The aim was a density of 8.14 g/cm³ for TaNb5C6 (P-6), to within 0.02 g/cm³, by adjusting the biaxial strain in the (0001) plane. The calculations used SevenNet-0 in SevenNet. Calculations can only be run at the following settings: -2, -1, 0, +1 and +2 %.

At +2 %, the calculation gives 7.88 g/cm³. At this point the result is too low. It is known that stretching a crystal usually lowers its density, so the search moves to 0 %. This gives 8.05 g/cm³. Linearly, the target would be reached at about -1.1 %. The nearest setting available is -1 %, and it yields 8.13 g/cm³. This meets the target within the tolerance. The search is complete after three runs.